I now ask what biaxial strain in the (100) plane brings the density of AlGa4InAs2P4 (Cm) to 4.241 g/cm³, allowing a tolerance of 0.010 g/cm³. To find out, I carried out a series of MACE-MPA-0 calculations in MACE 0.3.16. Calculations are available only at the following settings: -2, -1, 0, +1 and +2 %.

At +1 %, the starting point, the result is 4.187 g/cm³. The value so far is too low. Since stretching a crystal usually lowers its density, I move to 0 %, which gives 4.247 g/cm³. This lies within the tolerance of the target, so I end the search here, after two runs.